### Screening crystals of space group C2/m that contain selenium for a specified maximum zone-centre phonon frequency without LO shift

This entry documents a search among 12 crystals of space group C2/m that contain selenium for a maximum zone-centre phonon frequency without LO shift of 176 cm⁻¹ (tolerance 3 cm⁻¹), evaluating candidates individually with PET-OMAD-S in UPET.

Earlier calculations give the following values of volume per atom for the candidates.

\begin{tabular}{lr}
\hline
candidate & volume per atom (Å³) \\
\hline
Pb2SeS & 27.05 \\
Pb6Te3Se2S & 30.37 \\
Pb4Te2SeS & 30.12 \\
Zn5Te3Se2 & 21.07 \\
Cu3BiSe4 & 19.69 \\
Sb4Te3Se3 & 29.26 \\
Ge4Te2SeS & 22.92 \\
SnPb5Se2S4 & 26.24 \\
Tl2PbSe3 & 27.03 \\
Zn4TeSe2S & 18.96 \\
Sn4TeSe2S & 26.71 \\
ZrPtSn2Se8 & 24.88 \\
\hline
\end{tabular}

Among crystals of space group C2/m that contain selenium, a larger volume per atom has mostly gone with a lower maximum zone-centre phonon frequency without LO shift in earlier results, and the search uses this as a guide.

SnPb5Se2S4 is taken first. Its maximum zone-centre phonon frequency without LO shift comes out as 203 cm⁻¹.

To bring the result down, a crystal with a larger volume per atom is chosen, namely Sb4Te3Se3 at 29.26 Å³, and it yields 180 cm⁻¹.

A linear estimate from the last two results places the target near a volume per atom of 29.79 Å³. The closest remaining candidate is Pb4Te2SeS, at 30.12 Å³, which yields 162 cm⁻¹.

After three runs, the search is complete and has not found the wanted crystal. The interval from 29.26 Å³ to 30.12 Å³ is where its volume per atom is expected to lie, judging by the results so far and the search rule, yet no remaining candidate falls inside it. The value closest to the aim of 176 cm⁻¹ was 180 cm⁻¹, obtained for Sb4Te3Se3.